# Screening of crystals of space group P3m1 that contain selenium for a target band gap

The task is to identify which of 11 crystals of space group P3m1 that contain selenium has a band gap of 0.57 eV within 0.05 eV. Candidates are calculated one after another with PBE+D3(BJ), using CP2K 2026.2. Structural relaxation was carried out with PBE before the calculations reported here.

The table below summarizes the mean atomic mass of each candidate, which does not need to be calculated.

\begin{tabular}{lr}
\hline
candidate & mean atomic mass (u) \\
\hline
ZnHgSe2 & 106.0 \\
Cd6SeS5 & 76.1 \\
Zn2Hg2SeS3 & 88.4 \\
Cd3Pb3Te4Se2 & 135.6 \\
ZnCdSe2 & 83.9 \\
Zn3SeS2 & 56.5 \\
Zn6SeS5 & 52.6 \\
Hg3SeS2 & 124.1 \\
Hg6SeS5 & 120.2 \\
Cd3Hg3Te4Se2 & 133.9 \\
Mg2Zn3CdSe5S & 65.3 \\
\hline
\end{tabular}

Among crystals of space group P3m1 that contain selenium, earlier results indicate that the band gap is mostly smaller where the mean atomic mass is higher. This trend was used in selecting candidates.

1. A first calculation is performed for Hg6SeS5 and yields a band gap of 0.00 eV.
2. A crystal with a lower mean atomic mass is required because the result lies below the target. Zn2Hg2SeS3, with a mean atomic mass of 88.4 u, is calculated next and gives 0.00 eV.
3. As the value falls short of the target, a candidate with a lower mean atomic mass is chosen, namely Zn6SeS5 (52.6 u), which yields 1.46 eV.
4. From a linear estimate, a mean atomic mass of about 74.4 u is expected to give the target. The calculation is therefore performed for Cd6SeS5 (76.1 u), the closest remaining candidate, giving 0.70 eV.
5. A linear estimate from the two most recent results points to a mean atomic mass of about 80.1 u. The nearest remaining candidate is ZnCdSe2, with 83.9 u, for which 0.60 eV is obtained.

This crystal is thus the one sought, and no further candidates were calculated. In total, five runs were made.